### Picking one of the crystals of three elements by its longitudinal speed of sound

Which of these 13 crystals of three elements has a longitudinal speed of sound of 3.760 km/s, within 0.100 km/s? To answer that, the candidates were calculated one at a time with MACE-MPA-0 in MACE 0.3.16. The table below lists the mean nearest-neighbour distance for each candidate, as known from earlier calculations.

```json
[
  {"candidate": "PbGeO3", "structure": "R32", "mean nearest-neighbour distance (Å)": 2.0548},
  {"candidate": "Li4SnO4", "structure": "Cmcm", "mean nearest-neighbour distance (Å)": 1.9770},
  {"candidate": "Co2CuTe4", "structure": "spinel", "mean nearest-neighbour distance (Å)": 2.5583},
  {"candidate": "LaCd2Ge2", "structure": "P-3m1", "mean nearest-neighbour distance (Å)": 2.8459},
  {"candidate": "Sc2CdO4", "structure": "spinel", "mean nearest-neighbour distance (Å)": 2.1455},
  {"candidate": "Fe8Si7Ge", "structure": "R3", "mean nearest-neighbour distance (Å)": 2.2752},
  {"candidate": "KCrS2", "structure": "R-3m", "mean nearest-neighbour distance (Å)": 2.6188},
  {"candidate": "ScNbPt2", "structure": "Amm2", "mean nearest-neighbour distance (Å)": 2.7220},
  {"candidate": "TiTa3Co8", "structure": "P-4m2", "mean nearest-neighbour distance (Å)": 2.5042},
  {"candidate": "In4Ni3Pt", "structure": "R3", "mean nearest-neighbour distance (Å)": 2.6559},
  {"candidate": "Co2CuW", "structure": "P3m1", "mean nearest-neighbour distance (Å)": 2.5169},
  {"candidate": "TaCrC2", "structure": "R-3m", "mean nearest-neighbour distance (Å)": 2.1114},
  {"candidate": "Al4Co3Ni4", "structure": "P3m1", "mean nearest-neighbour distance (Å)": 2.3853}
]
```

Earlier results for crystals of three elements show that those with a larger mean nearest-neighbour distance mostly have a lower longitudinal speed of sound. That gives a sensible way to choose which candidate to try.

1. For the first run I took PbGeO3, and the result is 4.620 km/s.
2. Too high, so the next choice is a crystal whose mean nearest-neighbour distance is larger. That is Fe8Si7Ge, at 2.2752 Å, and it comes out at 7.103 km/s.
3. The rule of thumb did not hold for Fe8Si7Ge, whose value moved away from the target. The mean nearest-neighbour distance is only part of the picture, and the search goes on. To lower the result, the next crystal has a larger mean nearest-neighbour distance: LaCd2Ge2, 2.8459 Å, giving 3.749 km/s.

That is close enough to 3.760 km/s, so the search stops with this crystal.